### Si11GeN16 (P1): minimum direct gap as controlled by strain along [001] under uniaxial stress

The question addressed here is what strain along [001] under uniaxial stress gives Si11GeN16 (P1) a minimum direct gap of 4.474 eV, to within 0.010 eV. Each step is a calculation with PBEsol, carried out in VASP. The available settings are limited to -2, -1, 0, +1 and +2 %.

The first run, at 0 %, gives 4.361 eV. The value is below the target. With only one point the direction is unclear, so -1 % is tried next, giving 4.418 eV.

On a straight-line estimate the target falls at about -2.0 %, so the next run is at the nearest setting, -2 %. It gives 4.469 eV. As this is close enough to the target of 4.474 eV, no further runs were needed.